Density of NbFeO4 (Cmmm) as a function of biaxial strain in the (001) plane

Which biaxial strain in the (001) plane gives NbFeO4 (Cmmm) a density of 5.043 g/cm³ within 0.010 g/cm³? Calculations with CHGNet 0.3.0 in the chgnet package answer this. Only -2, -1, 0, +1 and +2 % can be used as settings for the runs.

The search begins at 0 %, with a result of 5.107 g/cm³.

Because stretching a crystal usually lowers its density, a value that is too high points to +1 % as the next setting. That run gives 5.043 g/cm³.

The tolerance is met, and the search concludes.